This section describes a search among 13 crystals that contain phosphorus for a volume per atom of 25.3 Å³, allowing 0.4 Å³. Candidates are calculated one at a time with PBE in the unnamed plane-wave code.

For every candidate we already know the mean atomic mass, as given in the following table.

| candidate | structure | mean atomic mass (u) |
|---|---|---|
| PTe2 | P6/mmm | 95.4 |
| Al3P2 | P-3m1 | 28.6 |
| GeSn3P | P4/mmm | 91.9 |
| Ti4BeP | P4/mmm | 38.6 |
| Al3BP4 | Pmm2 | 27.0 |
| CuP | CsCl type | 47.3 |
| BP2 | P4_2 | 24.3 |
| Ga3P2 | R-3c | 54.2 |
| Ga3As2P | P3m1 | 65.0 |
| PN | Pnma | 22.5 |
| BePdP3 | P4mm | 41.7 |
| Ga3InP4 | I4/mmm | 56.0 |
| AlB3P4 | I-42m | 22.9 |

Earlier results for crystals that contain phosphorus show that those with a higher mean atomic mass mostly have a larger volume per atom. We use this to guide the choice among the candidates.

Starting with Ga3P2, we obtain a volume per atom of 20.4 Å³. To raise the value, the next candidate is Ga3As2P, with a higher mean atomic mass, namely 65.0 u. Its result is 22.7 Å³. This is too low, so the next candidate should have a higher mean atomic mass. We take GeSn3P, with a mean atomic mass of 91.9 u, and obtain 25.4 Å³. This is close enough to the target of 25.3 Å³, so this is the crystal we set out to find.